Calculations with SevenNet-l3i5+D3(BJ), carried out in SevenNet, are used to find the share of Nb replaced by Ta at which LiNbO3 (R3c) has a volume per atom of 10.732 Å³, to within 0.007 Å³. At settings other than 0, 25, 50, 75 and 100 %, no runs could be done.

A first run is made at 75 %. It gives 10.660 Å³. As the value is too low and its dependence on the setting is not yet known, a second calculation is performed at 100 %. It yields 10.626 Å³. By a linear estimate based on the last two runs, the target lies at about 22 %. The next run is therefore at 25 %, with the result 10.730 Å³. This lies within the tolerance, and the search ends after three runs.

All runs of this section are collected in the following table in chronological order.

| share replaced (%) | volume per atom (Å³) |
|---|---|
| 75 | 10.660 |
| 100 | 10.626 |
| 25 | 10.730 |